Using WC in GPAW 26.7.0, we search for the biaxial strain in its plane at which the band gap of Pb2SeS (single layer) equals 1.31 eV within 0.01 eV. Only the settings -1.5, -0.75, 0, +0.75 and +1.5 % are available for runs.

The first run, at 0 %, gives 1.22 eV. The value is too low. With one run the direction is unknown, so we try +1.5 %, which gives 1.31 eV. This is within tolerance of the target, so the search ends.